# Finding the thickness of a film with (100) faces that gives Al2GaAs3 (Imm2) a chosen ionisation energy

The aim is to find the thickness of a film with (100) faces at which Al2GaAs3 (Imm2) has an ionisation energy of 5.239 eV, within 0.005 eV. The runs were made with PBE in GPAW. Runs are possible at 4.1, 6.1, 8.1 and 10.2 Å, and not at any setting in between.

The first run, at 6.1 Å, gives 5.252 eV. The value is above the target, and a single run does not show which way to go. A second run at 10.2 Å gives 5.198 eV. With the target between the results at 6.1 Å and 10.2 Å, the next setting is 8.1 Å, inside that range. The result is 5.240 eV. The target of 5.239 eV is met at 8.1 Å, with a value of 5.240 eV, after three runs.

For reference, all of these runs are collected in the following table in the order they were carried out.

```
thickness (Å)  ionisation energy (eV)
6.1                             5.252
10.2                            5.198
8.1                             5.240
```